For Sn3N4 (P6_3/m), we looked for the share of Sn replaced by Ge at which the formation energy was −0.10 eV/atom, give or take 0.02 eV/atom. We ran SevenNet-l3i5 in SevenNet at one setting after another. We could only run calculations at 0, 16.7, 66.7, 83.3 and 100 %, so we limited the search to these settings.

Our first run was at 83.3 %. It gave 0.00 eV/atom. We were above the target and did not yet know the direction, so we tested 16.7 %. The result was 0.23 eV/atom. Because the last step went the wrong way, we turned around and tried 100 %. The result was −0.09 eV/atom. Since this was close enough to the target of −0.10 eV/atom, no further runs were needed.